At what shear strain between [110] and [001] does the mean nearest-neighbour distance of K2ZrWO6 (P4/mmm) reach 2.144 Å, within 0.001 Å? To be settled by PET-OMat-S calculations in UPET. Calculations are limited to the settings 0, +1.5, +3 and +4.5 %.

Began at 0 % and got 2.153 Å. An end setting was used first and its value is too high. Only one side is left to search, and +3 % comes next, with 2.147 Å. A straight line through the last two runs reaches the target at about +4.5 %. Nearest available setting is +4.5 %, which gives 2.144 Å. That meets the target of 2.144 Å within tolerance. No further runs needed.